### The minimum direct gap of SnS2 (CdI2 type) as we varied the number of layers

We wanted to find the number of layers at which SnS2 (CdI2 type) had a minimum direct gap of 2.414 eV, give or take 0.010 eV. For that we ran HSEsol in the unnamed code. We did not relax the structures in these runs. That had been done beforehand with PBE+D3(BJ). Only the settings 1, 2, 3 and 5 layers are admissible for the calculations.

At 1 layer, the starting point, the calculation gave 2.602 eV. That first run, at the outermost setting, gave a value that was too high. Nothing lay past it, so we went the other way to 2 layers, and the result was 2.486 eV. That step went the right way but not far enough, so we went further, to 3 layers. It gave 2.471 eV. Since the last step had not gone far enough, we went on past it to 5 layers. That gave 2.409 eV. That landed within the tolerance, which ended the search.